Using r2SCAN in the unnamed plane-wave code, we calculate the minimum direct gap of 9 crystals of space group Cmmm one by one until one comes within 0.05 eV of 2.09 eV. The structures used here come from an earlier relaxation with PBE.

The table below gives the mean atomic mass of each candidate, which is known beforehand.

| candidate | mean atomic mass (u) |
|---|---|
| HfSnO4 | 60.2 |
| Ba2SrTi3O9 | 43.3 |
| Ba3Zr2SnO9 | 57.1 |
| Ti2Sn3O10 | 40.8 |
| Zr2TiSiO8 | 32.2 |
| Ba3Ti2SnO9 | 51.4 |
| Zr2SiGeO8 | 34.3 |
| WMoO6 | 47.0 |
| Zr2HfSiO8 | 43.1 |

To choose among the candidates, we lean on earlier results for crystals of space group Cmmm. In those, a higher mean atomic mass mostly came with a larger minimum direct gap.

First up is Ba3Zr2SnO9, with a minimum direct gap of 4.33 eV. The result is above the target, so we move to a lower mean atomic mass and try Zr2SiGeO8, at 34.3 u. It gives 1.81 eV. To bring the value up, we choose a crystal with a higher mean atomic mass, namely Zr2HfSiO8 (43.1 u). The result is 3.02 eV. Too high, so the next candidate should have a lower mean atomic mass. We take Ti2Sn3O10 (40.8 u) and get 2.10 eV. This is close enough to the target of 2.09 eV, so the search ends with this crystal after four runs.